## Screening of crystals with the antifluorite structure for bulk modulus

Which of 13 crystals with the antifluorite structure has a bulk modulus of 45.8 GPa, within 7.0 GPa? To answer this, the bulk modulus is calculated for one candidate at a time with PBEsol in Quantum ESPRESSO 7.5. For each candidate, the mean nearest-neighbour distance is known from earlier calculations and is given here.

| candidate | mean nearest-neighbour distance (Å) |
|---|---|
| Rb2O | 2.896 |
| Pd2Si | 2.450 |
| Na2O | 2.388 |
| Ti2Ni | 2.499 |
| Al2Pt | 2.552 |
| Li2S | 2.449 |
| Na2Te | 3.141 |
| In2Pt | 2.751 |
| Na2S | 2.817 |
| Ir2Sb | 2.599 |
| Cu2C | 2.127 |
| Li2O | 1.984 |
| Ca2Pb | 3.258 |

Previous results show a trend within crystals with the antifluorite structure: a larger mean nearest-neighbour distance mostly goes with a lower bulk modulus. The search uses this to choose. As a starting point, Rb2O is calculated, giving a bulk modulus of 27.1 GPa. Too low a result leads to Na2S, a candidate with a smaller mean nearest-neighbour distance (2.817 Å). The calculation gives 29.6 GPa. Joining the last two results by a straight line gives a mean nearest-neighbour distance of roughly 2.305 Å for the target. With a mean nearest-neighbour distance of 2.388 Å, Na2O is the closest of those left, and its result is 48.7 GPa. Since its value falls within the tolerance, this crystal is the one sought.